### Single layers screened for a target electron affinity

From a set of 13 single layers, a crystal with an electron affinity of 5.233 eV (tolerance 0.080 eV) is sought. The calculations are carried out with PBE in GPAW 26.7.0, for one candidate at a time. The crystal structures had been relaxed with PBEsol before these calculations were performed. For each candidate, the band gap is available from earlier work and appears in the table below.

```
candidate	band gap (eV)
Zr2Hf2Se5S3	0.55
BiSbTe2S	0.81
SnPbO2	2.52
Zr4Se7S	0.87
Hf3Se2S4	0.81
Li3AlGa2S6	2.79
Sc2Sb2Te3S3	0.90
TaHgSeS2	1.64
BePO3	3.19
VCrCl6	0.00
MgHgCl4	2.98
Sn4TeSe4S3	0.72
BiSb3Te2Se4	0.87
```

The search is guided by earlier results for single layers: in these, a larger band gap is mostly accompanied by a smaller electron affinity.

1. The search begins with TaHgSeS2, for which the calculated electron affinity is 4.409 eV.
2. This lies below the target. With its smaller band gap of 0.72 eV, Sn4TeSe4S3 is calculated next and gives 5.209 eV.

With this result inside the tolerance, the crystal sought has been found after two runs.